Among 14 antimony-doped crystals, the search is for a crystal with a maximum gap near the Fermi level of 1.6 eV, allowing 0.1 eV. Each candidate's maximum gap near the Fermi level is computed in turn with r2SCAN in the unnamed code.

Previous calculations have established the distance to the site's neighbours of all the candidates, which are summarised in the table below.

| candidate | crystal structure | defect | mean distance to neighbours (Å) |
|---|---|---|---|
| Zr2HfTiO8 | C222 | Sb-doped, cell of 36 atoms | 2.0553 |
| Ge4Te3S | Cm | Sb-doped, cell of 32 atoms | 2.7573 |
| Cs2SiF6 | Fm-3m | Sb-doped, cell of 36 atoms | 2.0374 |
| GaAgSe2 | I-42d | Sb-doped, cell of 40 atoms | 2.6424 |
| MgBe4Se4S | Imm2 | Sb-doped, cell of 50 atoms | 2.5595 |
| TiZnO3 | R-3 | Sb-doped, cell of 40 atoms | 2.0074 |
| MgSnO3 | R-3 | Sb-doped, cell of 40 atoms | 2.2705 |
| Ca3GeO | Imma | Sb-doped, cell of 30 atoms | 3.3910 |
| Bi2SeO2 | I4/mmm | Sb-doped, cell of 45 atoms | 2.1101 |
| MgZnCd2Te4 | Amm2 | Sb-doped, cell of 32 atoms | 2.7354 |
| MgZnO2 | C2/m | Sb-doped, cell of 24 atoms | 2.3089 |
| ZnCu2SiS4 | Pmn2_1 | Sb-doped, cell of 32 atoms | 2.5152 |
| MgZnSiGeO6 | R3 | Sb-doped, cell of 40 atoms | 2.2980 |
| Mg2ZnO3 | P-3m1 | Sb-doped, cell of 36 atoms | 2.2986 |

Among antimony-doped crystals, previous calculations indicate that a larger distance to the site's neighbours usually goes with a smaller maximum gap near the Fermi level. This trend informs which candidate to examine next.

The first calculation, for Sb-doped MgSnO3, yields 1.8 eV.

The last result lies above the target, which points to a crystal with a larger distance to the site's neighbours. Sb-doped MgZnO2, at 2.3089 Å, produces 1.6 eV.

This is the crystal the search was meant to find, and it took two runs to reach it.